### Search over share of Ga replaced by In for a chosen effective electron mass in Al2Ga3N5 (Cm)

This section records a search for the share of Ga replaced by In that brings the effective electron mass of Al2Ga3N5 (Cm) to 0.15 mₑ, with a tolerance of 0.01 mₑ. All runs use r2SCAN+rVV10 in VASP 6.6.1. Before these calculations, the crystal structures were relaxed with PBEsol. Calculations are available only at the following settings: 0, 33.3, 66.7 and 100 %.

The first setting tried is 33.3 %, and the value there is 0.21 mₑ. The value is too high. As a single run gives no direction, a second is made at 100 %, giving 0.15 mₑ. This is within the tolerance, and the search ends after two runs.